This section identifies which of 8 crystals that contain nitrogen has a shear modulus of 113 GPa, within 4 GPa. The shear modulus is calculated for one candidate at a time with MACE-MPA-0 in MACE 0.3.16.

The table below lists the volume per atom of each candidate, taken from earlier calculations.

<table>
<tr><th>candidate</th><th>volume per atom (Å³)</th></tr>
<tr><td>Zr6C5N (P-31m)</td><td>12.876</td></tr>
<tr><td>ZrTaCN (P3m1)</td><td>11.729</td></tr>
<tr><td>AlIn2N3 (P-3m1)</td><td>11.486</td></tr>
<tr><td>Ga3BP3N (Amm2)</td><td>16.012</td></tr>
<tr><td>Cr2Mo2CN3 (P-3m1)</td><td>9.316</td></tr>
<tr><td>La4As3N (Pm-3m)</td><td>27.276</td></tr>
<tr><td>Mg2SiSnN4 (I-4)</td><td>12.613</td></tr>
<tr><td>Zr4CN3 (Pm-3m)</td><td>12.378</td></tr>
</table>

Earlier calculations on crystals that contain nitrogen indicate that volume per atom and shear modulus mostly move in opposite directions: a larger volume per atom usually accompanies a lower shear modulus. The candidates are chosen accordingly.

Calculated first, Cr2Mo2CN3 has a shear modulus of 171 GPa. A result above the target calls for a crystal with a larger volume per atom. The next candidate, Ga3BP3N (16.012 Å³), gives 36 GPa. Following a straight line through the two most recent results leads to a volume per atom near 12.193 Å³. The next candidate is therefore Zr4CN3, at 12.378 Å³, giving 157 GPa. A linear estimate from the last two results puts the target near a volume per atom of 13.699 Å³. The nearest remaining candidate is Zr6C5N, at 12.876 Å³, which yields 143 GPa. The search ended without a match. The results so far and the rule that guided the search place the wanted crystal at a volume per atom between 12.876 Å³ and 16.012 Å³, but none of the untried candidates lies in that range. The closest result was that of Zr6C5N, at 143 GPa.